Target: a band gap of 0.8 eV for InSb (zinc blende), with a tolerance of 0.1 eV. We vary the share of In replaced by Al and calculate each case with PBEsol in GPAW 26.7.0. We used structures already relaxed with r2SCAN and did not relax them again. The settings we can actually compute are 0, 50, 75 and 100 %, and no others.

Starting from 100 %, we obtain 1.2 eV. The first run used an end of the available range and gave a value above the target. Only settings on one side remain, so 50 % is run next. It gives 0.4 eV. Drawing a line through the last two points puts the target near 75 %. We take 75 %, the closest option, and get 0.8 eV. That is inside the tolerance. No further runs are needed.

Laid out in one table, in the order they were done, the runs look like this:

```
share replaced (%)  band gap (eV)
100                           1.2
50                            0.4
75                            0.8
```